Among 13 crystals of space group C2 that contain oxygen, a crystal with a band gap of 3.080 eV is sought, within a tolerance of 0.200 eV. Each candidate is calculated in turn, with SCAN in VASP. Structural relaxation was carried out separately, with r2SCAN, before the present calculations. The following table gives the known mean atomic mass of each candidate.

```
candidate,mean atomic mass (u)
AlGaCu2Se2O2,51.72
SiGeO4,27.45
MgZn2CdSi2O8,32.26
Al5BO,23.10
Si6GeSnO16,25.66
NaLi3Nb4O12,30.37
Si3SnO8,27.58
LuScTi2O7,38.88
BaSr2Sn3O6,63.72
HfWO5,63.19
Si3GeO8,23.74
Li2TaNbO6,38.37
Na3LiNb4O12,31.98
```

Among crystals of space group C2 that contain oxygen, a higher mean atomic mass has in earlier results mostly gone with a smaller band gap, and the selection is made accordingly.

Starting with AlGaCu2Se2O2, the result was 0.000 eV. As the value is too low, the search moved to a lower mean atomic mass, choosing Si3SnO8 (27.58 u). The calculation gave 4.187 eV. The straight line through the two latest results met the target at a mean atomic mass of about 33.96 u, and MgZn2CdSi2O8, at 32.26 u, was the nearest candidate left. It gave 3.107 eV. This identifies the crystal in question, and no further candidates were examined.